**Searching among crystals of space group Fm-3m for a set value of effective hole mass**

This search covers 9 crystals of space group Fm-3m. The target is an effective hole mass of 0.332 mₑ, within 0.040 mₑ. mBJ calculations in VASP 6.6.1 are run for one candidate at a time. The crystal structures were relaxed beforehand with r2SCAN.

The minimum direct gap of each candidate is known from earlier calculations. The values are listed below.

```
candidate  minimum direct gap (eV)
Sr2TaInO6                    5.590
Cs3As                        1.694
Sr6BiAsN2                    1.005
Cs3Sb                        1.723
Sr2ZrHfO6                    4.715
Cs3Bi                        1.461
Rb2KAsF6                     5.820
Ca2ZrHfO6                    4.624
TiSnPb2O6                    3.333
```

The choice of candidates follows a trend seen in earlier results for crystals of space group Fm-3m. In these, a larger minimum direct gap usually comes with a larger effective hole mass. The first candidate is Rb2KAsF6. Its effective hole mass comes out as 2.801 mₑ. The target is lower than this result. A candidate with a smaller minimum direct gap is therefore chosen. Sr6BiAsN2, at 1.005 eV, gives 0.321 mₑ. This matches the target of 0.332 mₑ within the tolerance. It is the crystal that was sought.